The question considered here is at which share of Se replaced by S the mean nearest-neighbour distance of HfSnSe4 (single layer) reaches 2.5690 Å, to within 0.0070 Å. It is answered by calculations with PBEsol in GPAW 26.7.0. The available settings are restricted to 0, 37.5, 50, 75 and 100 %, and no intermediate values can be computed.

A first calculation at 0 % yields 2.6745 Å. A value that is too high at the extreme setting used first confines the search to one side. Accordingly, the next run is made at 37.5 % and gives 2.5925 Å. On a linear estimate from the preceding two runs, the target should be met near 48 %. The next run is at 50 %, the nearest setting available, and gives 2.5856 Å. A linear estimate from the last two results places the target near 80 %. The run is therefore made at 75 %, the closest setting available, and yields 2.5665 Å. This result agrees with the target of 2.5690 Å within the tolerance, and the search ends after four runs.